Calculations with PET-OMat-S, run in UPET 0.3.1, are used to find the pressure that gives GaCo4AuS8 (F-43m) a mean nearest-neighbour distance of 2.263 Å within 0.002 Å. Calculations are possible at 0, 2, 4 and 8 GPa and at no other settings.

A first run is made at 0 GPa. It gives 2.275 Å. The value obtained is too high. Physically, pressure usually brings the atoms closer together. The search accordingly proceeds to 4 GPa, with a result of 2.252 Å. From a straight line through the last two points, about 2.1 GPa is expected to meet the target. The nearest setting is 2 GPa, and it gives 2.263 Å. This is within the tolerance, and the search ends here.